The target was a mean nearest-neighbour distance of 2.303 Å, within 0.003 Å, for ZnS (zinc blende), to be reached by choosing the pressure. The calculations were done with SevenNet-l3i5 in SevenNet 0.13.0. Only 0, 1.5, 3 and 6 GPa were available as settings for the runs.

The starting point was 1.5 GPa, where the value came out as 2.344 Å. The last value was too high. The next setting, 3 GPa, was taken from the side indicated by the fact that pressure usually brings the atoms closer together, and the run gave 2.329 Å. A straight line through the last two runs reached the target at about 5.6 GPa. The nearest available setting was 6 GPa, which gave 2.303 Å. That value was close enough to 2.303 Å, and the search stopped there, having taken three runs.